For Fe2PdPt (Cmmm), we search for the pressure that gives a Fermi velocity of 4.56 ×10⁵ m/s within 0.01 ×10⁵ m/s. The runs use PBEsol in CP2K. Calculations are available only at 0, 2, 4, 6 and 8 GPa.

A first run at 8 GPa yields 4.61 ×10⁵ m/s.

The search began at an end of the available settings. That result exceeds the target. The next candidate is 6 GPa, on the only side left. It yields 4.56 ×10⁵ m/s.

It matches the target of 4.56 ×10⁵ m/s within the tolerance. No further runs are needed.